The aim was to find the biaxial strain in the (0001) plane at which the mean nearest-neighbour distance of GaIn3Se2S2 (P3m1) reached 2.555 Å, within 0.002 Å. This was determined by calculations with PBE+D3(BJ) in Quantum ESPRESSO. At no setting other than -1.5, 0, +1.5 and +3 % was a run possible.

The search began at +1.5 %, where the calculation gave 2.567 Å. The result up to this point was too high. Because stretching a crystal usually moves its atoms apart, the setting was changed to 0 %. This gave 2.554 Å. With this value inside the tolerance, the search was complete after two runs. By interpolation between the runs, a result of exactly 2.555 Å would correspond to about +0.12 %.